The question here is which biaxial strain in the (100) plane brings the strain normal to the plane of Ba4ZrHfTi2O12 (Amm2) to −0.585 % within 0.100 %. It is answered with PBE calculations in the unnamed plane-wave code. At settings other than -2, -1, +1 and +2 %, no runs could be done.

Starting at −1 % gives a value of 0.630 %. Up to this point the value was too high. It is known that a crystal that is stretched in a plane usually gets thinner across it, so the search moved to +1 % and obtained −0.614 %. This is within the tolerance, so the search ended after two runs.